The goal is a strain normal to the plane of -0.659 %, within 0.100 %, for ScAlO3 (Pnma). The setting to adjust is the biaxial strain in the (010) plane, and each run uses PET-OMat-S in UPET 0.3.1. Keep in mind that calculations are possible at -1.5, -0.75, +0.75 and +1.5 % only.

A first calculation at +1.5 % yields -1.381 %. So far the result is too low, and it is known that a crystal that is stretched in a plane usually gets thinner across it. The search therefore continues with -0.75 % and obtains 0.724 %. The last two runs, joined by a straight line, point to about +0.73 %. At +0.75 %, the nearest setting available, the result is -0.708 %. Since this is within the tolerance, no further runs are needed. In total the search took three runs.